Goal for Zn3Cd3SeS5 (P3m1): find the strain along [11-20] under uniaxial stress that gives a minimum direct gap of 0.96 eV, to within 0.01 eV. Runs are done in CP2K at the LDA level. The available settings are 0, +1, +2 and +3 %, and no others can be run.

Run 1, at 0 %, yields 1.04 eV.

First run used the outermost setting, and the value was too high. That leaves settings on one side only. Next: +1 %, which gives 1.01 eV.

The last two runs, joined by a straight line, put the target near +2.7 %. Next is +3 %, the nearest available, with 0.96 eV.

Close enough to 0.96 eV. Stopped after three runs.